Selecting one of the crystals of space group Pm-3m by its bulk modulus

Which of 16 crystals of space group Pm-3m has a bulk modulus of 68.08 GPa, within 10.00 GPa? To answer this, we calculate the bulk modulus of one candidate after another with PBEsol in Quantum ESPRESSO. We begin from the values of mean nearest-neighbour distance found in earlier calculations, which are given for each candidate in the table.

| candidate | mean nearest-neighbour distance (Å) |
|---|---|
| Sr4Te3S | 3.24 |
| CaMg3S4 | 2.66 |
| Li4HI3 | 2.85 |
| Rb4Br3F | 3.33 |
| Sc4C3N | 2.29 |
| Hf3CuN4 | 2.22 |
| Cs3KCl4 | 3.39 |
| Rb4ICl3 | 3.40 |
| Mg3GaAs | 2.69 |
| Li8SeS3 | 2.47 |
| ZrTi3N4 | 2.16 |
| Zr3InN4 | 2.30 |
| Sr3CaTe4 | 3.27 |
| Ba4Se3S | 3.25 |
| Rb3AgCl4 | 3.14 |
| Li4I3Br | 2.90 |

Among crystals of space group Pm-3m, a larger mean nearest-neighbour distance has mostly gone together with a lower bulk modulus in earlier results. We use this tendency to choose among the candidates.

The search starts at Li4HI3, whose calculated bulk modulus is 22.61 GPa. The value lies below the target, which points to a crystal with a smaller mean nearest-neighbour distance. For CaMg3S4, with 2.66 Å, the result is 72.40 GPa. The value is within the tolerance of the target, and this crystal is the one sought.